**Finding the strain along [100] under uniaxial stress that gives HfSi2GeO8 (Pmmm) the wanted band gap**

We look for the strain along [100] under uniaxial stress that gives HfSi2GeO8 (Pmmm) a band gap of 3.440 eV, within 0.005 eV, using HSE06@PBE calculations in GPAW. Before these calculations, the structures had been relaxed with another method, PBE. For this exercise, the available settings are limited to 0, +1.2, +2.4 and +3.6 %.

We start at 0 % and obtain 3.495 eV. Since the starting setting was an extreme one and its result came out too high, the search can only move in one direction. Trying +1.2 % gives 3.474 eV. The last two runs, joined by a straight line, point to about +3.1 %. At +3.6 %, the nearest setting available, the result is 3.401 eV. From a linear estimate based on the last two runs, the target lies near +2.3 %. The closest setting we can use is +2.4 %, giving 3.441 eV. So the answer is +2.4 %, where the value is 3.441 eV. It took four runs to reach 3.440 eV.